Locating a crystal with a specified formation energy among crystals that contain nitrogen

Calculations with rev-vdW-DF2 in CP2K were made, one candidate at a time, to find which of 8 crystals that contain nitrogen reached a formation energy of -1.787 eV/atom, within 0.070 eV/atom. For each candidate, the volume per atom from earlier calculations is collected in the table below.

```
candidate          volume per atom (Å³)
ScN (rock salt)                  11.359
AlGa2As2N (I-4m2)                19.110
ScNbI2N2 (P-6m2)                 20.226
Ti2NbN3 (Pmmn)                    9.908
Zr2HfN3 (P-3m1)                  11.818
Sn3N4 (I-43d)                    15.430
ZrSiN2 (P4/mmm)                  11.437
TaMoN2 (P-6m2)                   10.454
```

Among crystals that contain nitrogen, earlier results had shown that a larger volume per atom was mostly accompanied by a higher formation energy. I used this to choose the next candidate.

The search began with Sn3N4, which gave 0.314 eV/atom. To bring the value down, the search moved to a smaller volume per atom: Ti2NbN3, with 9.908 Å³, gave -1.751 eV/atom. With this result the crystal being looked for had been found, after two runs.